CeGd3O4 (Amm2): setting the lattice parameter b by adjusting the pressure

To find the pressure at which CeGd3O4 (Amm2) has a lattice parameter b of 7.3519 Å (within 0.0200 Å), I did a series of PBE runs with the unnamed plane-wave code. I should mention that I'm limited to 0, 5, 10 and 15 GPa, and runs at any other setting aren't possible.

I started at 0 GPa, which gave 7.6691 Å. So far the value had come out too high. As pressure usually shortens the lattice parameters, the sensible next step was 5 GPa, and that run gave 7.5455 Å. Going by a straight line through the two most recent runs, the target should lie near 12.8 GPa. I used the nearest available setting, 15 GPa, which gave 7.3574 Å. That falls within the tolerance, so no further runs were needed.